For B5P3N2 (Imm2), we searched for the biaxial strain in the (010) plane at which the band gap equals 0.80 eV to within 0.01 eV, using PBE as implemented in SIESTA. Only the settings 0, +1, +2 and +3 % are accessible in these calculations.

A first run at 0 % gives 0.65 eV.

Because the first run was made at an extreme setting and its value came out too low, the search can move in one direction only. With +2 %, the result is 0.80 eV.

The result falls within the tolerance, which completes the search after two runs.